Problem: which of 15 crystals of four elements has a volume per atom of 11.389 Å³, within 0.500 Å³? The volume per atom is calculated with MACE-MPA-0 in MACE, one candidate at a time. The table gives the known mean atomic mass of the candidates:

| candidate | mean atomic mass (u) |
|---|---|
| La4LuYO9 (Cm) | 64.2 |
| AlGa4InAs6 (Cm) | 72.5 |
| RbSn2As3O12 (R-3) | 41.1 |
| SrCaAg4O4 (C2) | 62.3 |
| SrLa2SnO6 (R32) | 58.0 |
| ZnBeTeSe (R3m) | 70.2 |
| La2TiZnO6 (R-3) | 48.7 |
| LaYTa2O8 (P2) | 59.8 |
| PtSiSnC (P3m1) | 88.5 |
| Al4Ga3InN8 (P-4) | 34.0 |
| Ba2ZrTiO6 (Pmm2) | 51.0 |
| Sn2Pb3Te3S2 (Imm2) | 130.6 |
| Al6GaBAs8 (P3m1) | 52.6 |
| Zr2FePbO6 (P4/mmm) | 54.1 |
| Ca4SbPO (I4mm) | 47.0 |

Earlier results for crystals of four elements show that those with a higher mean atomic mass mostly have a larger volume per atom. This guides the choice of the next candidate.

First comes LaYTa2O8. Its volume per atom is 13.438 Å³. Since the value is too high, the search moves to a lower mean atomic mass. The choice is Ba2ZrTiO6 (51.0 u), which gives 14.505 Å³. Contrary to expectation, the value for Ba2ZrTiO6 lies further from the target. Clearly more than mean atomic mass matters, so the search goes on. Since the value is too high, the search moves to a lower mean atomic mass. The choice is RbSn2As3O12 (41.1 u), which gives 15.460 Å³. This is a step in the wrong direction: RbSn2As3O12 does not follow the rule of thumb, showing that mean atomic mass is not the only factor. The search continues. To bring the value down, Al4Ga3InN8 is taken next, since its mean atomic mass is lower (34.0 u). The result is 11.600 Å³. The search therefore ends here, after four runs, with the crystal that reaches 11.389 Å³.